We seek the pressure that brings the lattice parameter c of NaInSe2 (R-3m) to 19.983 Å, within 0.040 Å, using PBE+D3 calculations in VASP. Runs can be made only at 0, 1, 2 and 4 GPa.

First result, at 2 GPa, is 20.284 Å.

The value so far is too high. Since pressure usually shortens the lattice parameters, the next setting is 4 GPa, on the side this indicates. It gives 19.965 Å.

That meets the target of 19.983 Å within the tolerance, so no further run is needed.

Interpolation between the runs places exactly 19.983 Å at about 3.89 GPa.